Problem: at which pressure does the volume per atom of InP (zinc blende) reach 23.43 Å³, to within 0.20 Å³? We answer this with PBE calculations in the unnamed code. Keep in mind that calculations are available only at -2, -1, 0 and 10 GPa, so the answer has to be one of these settings.

At 0 GPa, the first calculation yields 26.46 Å³. So far the result is too high. Recall that pressure lowers the volume per atom. Following that, we try 10 GPa next and obtain 23.33 Å³. The result lies within the tolerance, and we are done. If we interpolate between the runs, we expect precisely 23.43 Å³ at about 9.68 GPa.